Task: among 11 crystals that contain niobium, find one with a band gap of 1.80 eV, within 0.09 eV. Each candidate is calculated separately with RPBE in GPAW. Before starting, look at the mean nearest-neighbour distance of the candidates, which earlier calculations provide:

```
candidate,structure,mean nearest-neighbour distance (Å)
K2TaNbO6,P4/mmm,2.1929
NbVC2,P4/mmm,2.1782
NbC,rock salt,2.2487
NbRu,CsCl type,2.7581
NbAlO4,P-4m2,1.9150
LaNbO4,P-4m2,2.1629
ScNbO4,P-4m2,2.0165
LiNbO3,R3c,1.9289
NbAlRu2,Heusler,2.6904
LiNbO3,P4/mbm,2.0728
TiTaNbC3,I4mm,2.1915
```

The choice is guided by earlier results for crystals that contain niobium, where a smaller band gap is mostly found together with a larger mean nearest-neighbour distance.

As a first candidate, TiTaNbC3 gives 0.00 eV. With the value below the target, NbAlO4 is chosen for its smaller mean nearest-neighbour distance of 1.9150 Å. It yields 2.17 eV. A straight line through the last two results puts the target at a mean nearest-neighbour distance of about 1.9621 Å. Among the candidates left, LiNbO3 (R3c) comes nearest (1.9289 Å), and it gives 3.61 eV. For LiNbO3 (R3c), the value moved the wrong way. The mean nearest-neighbour distance alone does not decide the outcome, so we keep going. Since the result is too high, we pick a crystal with a larger mean nearest-neighbour distance, namely NbVC2 (2.1782 Å), and get 0.00 eV. The last two results, joined by a straight line, point to a mean nearest-neighbour distance of about 2.0539 Å. Of those left, LiNbO3 (P4/mbm) with 2.0728 Å is nearest. It yields 1.75 eV. The search among the candidates therefore ends with this crystal, whose result lies within the tolerance.